**Selection of a crystal with a chosen minimum direct gap from crystals of four elements**

Among 11 crystals of four elements, one is sought whose minimum direct gap equals 1.43 eV to within 0.10 eV. Candidates are calculated one by one with r2SCAN+D3(BJ) in the unnamed code.

The table lists the volume per atom of each candidate, taken from earlier calculations.

```json
[
  {"candidate": "LiIn2AgSe4", "structure": "I-4", "volume per atom (Å³)": 26.7},
  {"candidate": "Zn2BeTeSe2", "structure": "P3m1", "volume per atom (Å³)": 22.3},
  {"candidate": "PtSnSe2S2", "structure": "P2/m", "volume per atom (Å³)": 22.6},
  {"candidate": "AgCNO", "structure": "Cmcm", "volume per atom (Å³)": 14.7},
  {"candidate": "AlInCu2S4", "structure": "P-3m1", "volume per atom (Å³)": 20.2},
  {"candidate": "Al2GaInO6", "structure": "R3", "volume per atom (Å³)": 9.7},
  {"candidate": "In3TeSeS", "structure": "Cm", "volume per atom (Å³)": 31.2},
  {"candidate": "Zn2GeSnAs4", "structure": "I-4", "volume per atom (Å³)": 23.5},
  {"candidate": "MgZnSn2O4", "structure": "P4/nmm", "volume per atom (Å³)": 14.4},
  {"candidate": "SnH9C3Br", "structure": "P2_1/m", "volume per atom (Å³)": 12.2},
  {"candidate": "H5C5SN3", "structure": "P-1", "volume per atom (Å³)": 10.4}
]
```

Among crystals of four elements, a larger volume per atom has mostly gone with a smaller minimum direct gap in earlier results. The choice of candidates follows this.

Starting with In3TeSeS, the result is 0.91 eV. To raise the value, a candidate with a smaller volume per atom is taken: LiIn2AgSe4, at 26.7 Å³. The result is 1.32 eV. By a linear estimate from the last two results, the target corresponds to a volume per atom near 25.5 Å³. Zn2GeSnAs4, with 23.5 Å³, is the closest remaining candidate and gives 0.57 eV. The value for Zn2GeSnAs4 went against the rule of thumb, away from the target. This shows that the volume per atom does not account for everything. The search carries on. A value below the target calls for a smaller volume per atom. The choice is AlInCu2S4, whose volume per atom is 20.2 Å³, and its result is 1.53 eV. This crystal is the one sought, and the search ends.